# Searching crystals that contain tin for a given minimum direct gap

Of 10 crystals that contain tin, one is sought whose minimum direct gap is 3.304 eV, within 0.100 eV. Runs use PBEsol in GPAW, one candidate after another.

Values of formation energy for the candidates come from earlier calculations and are given below.

\begin{tabular}{lr}
\hline
candidate & formation energy (eV/atom) \\
\hline
ZrHfSn2O6 (Pmm2) & -2.4956 \\
Sn2CN4 (Aea2) & 0.2609 \\
Cs2Sn2Br3Cl3 (P-4m2) & -1.4299 \\
Ge3SnO8 (C2/m) & -1.7343 \\
SnPb2Te2Se (P-3m1) & -0.3877 \\
SnO2 (C2/c) & -1.4346 \\
TiSnO4 (I-4m2) & -2.3639 \\
Ge2SnN4 (Pm) & 0.0171 \\
GeSnN2 (Ima2) & -0.0088 \\
Ca6SnO8 (Fm-3m) & -2.8051 \\
\hline
\end{tabular}

Among crystals that contain tin, a higher formation energy has mostly gone with a smaller minimum direct gap in earlier results. The search uses this as a guide, within crystals that contain tin. The first candidate is Ge3SnO8, with a minimum direct gap of 1.192 eV. Since the value is too low, Ca6SnO8 is chosen for its lower formation energy of -2.8051 eV/atom. Its result is 3.283 eV. That result meets the target of 3.304 eV, and the search stops after two runs.